Search among 9 crystals that contain aluminium for a mean nearest-neighbour distance of 2.65 Å (tolerance 0.01 Å). Each candidate run separately, WC in GPAW 26.7.0. Table of candidates with mean atomic mass, known in advance:

```
candidate          mean atomic mass (u)
AlGa2As3 (I-4m2)                  65.20
GaAlSb2 (P3m1)                    85.06
Al4As3P (I-42m)                   45.46
CaAl2S4 (spinel)                  31.75
Al4SbP3 (Amm2)                    40.33
LaYAl2O6 (P4/mmm)                 37.78
AlGa2SbP2 (P3m1)                  58.36
AlP (wurtzite)                    28.98
AlBP2 (P-4m2)                     24.93
```

Among crystals that contain aluminium, those with a higher mean atomic mass have mostly had a larger mean nearest-neighbour distance in earlier results, so the search uses mean atomic mass as a guide.

The first candidate, AlBP2, gives 2.11 Å.

This is too low, so the next candidate has a higher mean atomic mass: GaAlSb2, with 85.06 u. It gives 2.65 Å.

This is the crystal sought. Search closed.